**A search for a wanted minimum direct gap among crystals of three elements**

This search covers 9 crystals of three elements. The target minimum direct gap is 1.8 eV, with a tolerance of 0.1 eV. One candidate at a time is calculated with LDA (VWN), using FLEUR. The structures used here were not relaxed with the same method. Their relaxation had been done with PBEsol.

For every candidate, the mean atomic mass is known beforehand. The following table gives it.

\begin{tabular}{lr}
\hline
candidate & mean atomic mass (u) \\
\hline
PbZrO3 (cubic perovskite) & 69 \\
GaBN2 (R3m) & 27 \\
Mg2HgS3 (P3m1) & 58 \\
BaPbF6 (R-3m) & 57 \\
CsPbCl3 (cubic perovskite) & 89 \\
CdAl2O4 (spinel) & 33 \\
ScPtSb (half-Heusler) & 121 \\
LuNbO4 (P-4m2) & 55 \\
Zn3Se2S (P3m1) & 64 \\
\hline
\end{tabular}

Within crystals of three elements, crystals with a higher mean atomic mass mostly show a smaller minimum direct gap. This comes from earlier results. It guides which candidate we try. GaBN2 is the first candidate. It gives a minimum direct gap of 3.4 eV. This result is too high. A crystal with a higher mean atomic mass is tried next. That is PbZrO3, with a mean atomic mass of 69 u. It gives 2.4 eV. A straight line through the last two results puts the target at a mean atomic mass of about 94 u. Among the remaining candidates, CsPbCl3 comes nearest, at 89 u. It gives 1.8 eV. This is within the tolerance of the target. This crystal is the one we were looking for.